Which biaxial strain in the (110) plane gives BaTiO3 (cubic perovskite) the wanted density

I looked for the biaxial strain in the (110) plane that gives BaTiO3 (cubic perovskite) a density of 6.221 g/cm³, allowing 0.010 g/cm³ either way. The calculations use PBEsol in Quantum ESPRESSO. The available runs cover -0.75, 0, +0.75 and +1.5 % and nothing in between.

The first run, at 0 %, gives 6.149 g/cm³. At this point the value was too low, and it is known that stretching a crystal usually lowers its density. Following that, I tried -0.75 %, which gave 6.215 g/cm³. This result meets the target within the tolerance, and two runs were enough.